## Selecting among crystals of space group P-4m2 that contain phosphorus by maximum zone-centre phonon frequency without LO shift

The runs below search 15 crystals of space group P-4m2 that contain phosphorus for one with a maximum zone-centre phonon frequency without LO shift of 261.54 cm⁻¹, within 10.00 cm⁻¹. Candidates are taken in turn, and each is calculated with MACE-MPA-0 in MACE. Values of the volume per atom for all candidates, taken from earlier calculations, appear in the following table.

| candidate | volume per atom (Å³) |
|---|---|
| Al2AsP | 21.9 |
| Ca2PbP2 | 26.9 |
| RbCaInP2 | 34.3 |
| Ga3CuP2S2 | 20.1 |
| Ga2PN | 16.1 |
| InBP2 | 18.0 |
| Al3CuP2Te2 | 24.2 |
| Ga3CuP2Te2 | 24.3 |
| Cr3Fe3Ni2P2 | 13.5 |
| Al2PN | 14.8 |
| In3AgP2Se2 | 27.8 |
| AlSbP2 | 24.7 |
| GaSbP2 | 24.7 |
| Ga3CuP2Se2 | 21.8 |
| B2AsP | 12.7 |

Earlier results for crystals of space group P-4m2 that contain phosphorus show that those with a larger volume per atom mostly have a lower maximum zone-centre phonon frequency without LO shift, and this guided the choice of candidates.

The search starts with Ga3CuP2Se2, whose maximum zone-centre phonon frequency without LO shift comes out at 338.46 cm⁻¹. That result is too high, so the next candidate is a crystal with a larger volume per atom: Ca2PbP2, whose volume per atom is 26.9 Å³. It gives 234.49 cm⁻¹. That result is too low, so the next candidate is a crystal with a smaller volume per atom: GaSbP2, whose volume per atom is 24.7 Å³. It gives 261.55 cm⁻¹. That result matches the target of 261.54 cm⁻¹, so this crystal is the one that was sought.